The task is to find out at which pressure the density of Ni2SiGe (P2_1/m) equals 6.98 g/cm³, within 0.02 g/cm³, using calculations with PBE in the unnamed code. For this question, the runs are limited to 0, 2, 4, 6 and 8 GPa. Other settings cannot be computed here.

The first run, at 4 GPa, gives 7.15 g/cm³. Our result is too high, so we need to move the setting. We know that pressure raises the density. That points us to 0 GPa, which gives 6.97 g/cm³. That is close enough to the target of 6.98 g/cm³, so the search stops here after two runs. Between the runs, the value should pass 6.98 g/cm³ at about 0.22 GPa, if we interpolate.